A mean nearest-neighbour distance of 2.619 Å, within 0.002 Å, was sought for FePd (P4/mmm) by varying the pressure. All runs were performed with PET-OMat-S in UPET. No settings other than 0, 2.5, 5, 7.5 and 10 GPa can be used in the calculations.

Initially, a value of 2.629 Å was obtained at 0 GPa.

The result up to this point was too high. This, together with the fact that pressure usually brings the atoms closer together, led to 2.5 GPa being calculated next, and 2.619 Å was obtained.

With this, the target was reached to within the tolerance after two runs in total.